# Tuning the density of Te (P3_121) through the strain along [1-100] under uniaxial stress

At which strain along [1-100] under uniaxial stress does the density of Te (P3_121) come to 6.625 g/cm³, within 0.006 g/cm³? This is answered with calculations using PBE+D3(BJ) in ABINIT 10.8.3. The choice is limited to -2, -1, 0, +1 and +2 %, because runs were possible only at these settings.

We start at 0 %, which gives 6.639 g/cm³. Up to this point the value was too high. It is known that stretching a crystal usually lowers its density, so the search moved to +1 % and obtained 6.609 g/cm³. No available setting meets the target. The results for 0 % and +1 % enclose 6.625 g/cm³, yet both lie outside the tolerance. Of these, 0 % comes closest with 6.639 g/cm³. Interpolating in a straight line gives about +0.5 % for the setting that would match.